Choice of biaxial strain in the (110) plane for a required minimum direct gap in ZrGeO4 (I-4m2)

The minimum direct gap of ZrGeO4 (I-4m2) depends on the biaxial strain in the (110) plane. Target: 3.031 eV, tolerance 0.040 eV. Each run is a PBEsol+D3(BJ)-ATM calculation in the unnamed code. The calculations cover 0, +1.5, +3 and +4.5 %. No other settings are available.

First run, at +1.5 %: 3.263 eV. That is too high. One run does not show which way to go, so a second run is made at +4.5 %. It gives 2.755 eV. By a straight line through the last two results, the target lies at about +2.9 %. Closest setting: +3 %. It gives 3.009 eV. This is within the tolerance. The search ends after three runs.